# TiSe2 (CdI2 type): finding the pressure that gives the wanted lattice parameter c

I wanted the pressure at which TiSe2 (CdI2 type) has a lattice parameter c of 5.795 Å, to within 0.009 Å. To find it, I ran LDA in VASP. I have 0, 1, 2 and 4 GPa to choose from when setting up runs, and nothing in between.

I began with 2 GPa and got 5.696 Å. The result so far is too low. Since pressure usually shortens the lattice parameters, I moved to 0 GPa, which gives 5.801 Å. That is within the tolerance, so the search ends here.